The aim is to find the share of Se replaced by S at which VCu3Se4 (P-43m) has a formation energy of −0.58 eV/atom, to within 0.01 eV/atom. Each run uses PET-OMat-S in UPET 0.3.1. No setting other than 0, 25, 50, 75 and 100 % is available for a run.

The search begins at 0 %, which gives −0.49 eV/atom. A value too high at the extreme setting leaves settings on one side only. Of these, 50 % comes next. Its result is −0.56 eV/atom. A straight line through the last two runs reaches the target at about 64 %. The nearest available setting is 75 %, which gives −0.59 eV/atom. This is within the tolerance, and the search ends.